The question now is which of 14 point defects in crystals that contain carbon has a defect formation energy of 2.221 eV, to within 0.200 eV. I calculate the defect formation energy with PBEsol in Quantum ESPRESSO 7.5, one candidate at a time. Here is the outward shift of the neighbours of each candidate, as found in earlier calculations.

```
candidate  crystal structure                                                                 defect  mean outward shift of neighbours (Å)
Hf2TaC3                P-3m1                    C vacancy (next to 3 Hf and 3 Ta), cell of 23 atoms                                  0.07
La3InC                 Pm-3m                                            C vacancy, cell of 39 atoms                                  0.12
SiC                 wurtzite                                           Si vacancy, cell of 47 atoms                                  0.15
Nb2CS               P6_3/mmc                                            C vacancy, cell of 31 atoms                                 -0.03
Nb2C                    Pnma                                            C vacancy, cell of 23 atoms                                  0.03
Zr4Al2CN               P-3m1                                            N vacancy, cell of 31 atoms                                  0.06
GaMo2C              P6_3/mmc                                           Ga vacancy, cell of 31 atoms                                  0.00
Ta2AlC              P6_3/mmc                                           Al vacancy, cell of 31 atoms                                 -0.01
Ta2NbVC4                Pmm2                                            V vacancy, cell of 31 atoms                                  0.04
ZrHf2CN2                Imm2                             Hf vacancy (site 1 of 2), cell of 29 atoms                                  0.11
SiGe2C                 P-4m2                                     C-on-Si antisite, cell of 32 atoms                                 -0.27
HfNbCN                P4/mmm  Hf vacancy, +1.5% biaxial strain in the (001) plane, cell of 31 atoms                                  0.03
Si4GeC3                 Pmm2                                           Ge vacancy, cell of 31 atoms                                 -0.23
Hf2Ta3C5                C2/m                             Ta vacancy (site 2 of 2), cell of 29 atoms                                  0.08
```

Earlier results for point defects in crystals that contain carbon show that those with a larger outward shift of the neighbours mostly have a higher defect formation energy. I use this to guide my choice.

My first choice is the C-on-Si antisite in SiGe2C, with a result of 0.586 eV.

The result is too low. The next candidate should have a larger outward shift of the neighbours, so I take the Ge vacancy in Si4GeC3, with -0.23 Å, and obtain 0.384 eV.

The result for the Ge vacancy in Si4GeC3 moved away from the target, against the rule of thumb, so the outward shift of the neighbours is not all that matters. I carry on with the search. Since the value lies below the target, I choose a crystal with a larger outward shift of the neighbours. This is the C vacancy in Nb2CS (-0.03 Å), which gives 1.106 eV.

That is too low, so I turn to a crystal with a larger outward shift of the neighbours: the C vacancy in Nb2C, at 0.03 Å. It gives 3.041 eV.

From a linear estimate based on the last two results, the target should lie near an outward shift of the neighbours of 0.00 Å. The closest remaining candidate is the Ga vacancy in GaMo2C (0.00 Å). It gives 2.178 eV.

The result lies within the tolerance of the target, which makes this the crystal I wanted.